This memo reports a search among 16 crystals that contain sulfur for one with a band gap of 0.649 eV, to within 0.100 eV. Candidates are calculated one after another with HSE06@PBE using GPAW. Relaxation of the crystal structures had been carried out with PBE beforehand. Listed below is the mean atomic mass of each candidate, known in advance.

```
candidate	structure	mean atomic mass (u)
BeCdSeS	Cm	58.11
BaSeS	Cc	82.79
CdS	wurtzite	72.23
LaLuS3	P2_1/m	82.01
Cd4SeS3	P-43m	78.10
Mg3Zn2Be3S8	C2/m	30.45
Ca2SeS	P-6m2	47.80
Mg2Zn2SeS3	Amm2	44.32
Zn7HgSeS7	Pm	60.10
NaBiS2	R-3m	74.02
TaNbS5	Cm	62.02
Zn4CdTe2Se2S	Cm	81.91
Zn3Te2S	Cm	80.57
Mg4Cd2Te3Se2S	Cm	74.57
Pb6TeS5	P2/m	127.59
Sr2SCl2	Ibam	55.64
```

For crystals that contain sulfur, earlier results link a higher mean atomic mass to a smaller band gap in most cases. The choice of candidates follows that trend.

A first calculation for Ca2SeS returns 3.641 eV. With the result too high, the search moves to Pb6TeS5, whose mean atomic mass is 127.59 u, a higher value. It yields 0.672 eV. Target of 0.649 eV met. This crystal is the one the search was after.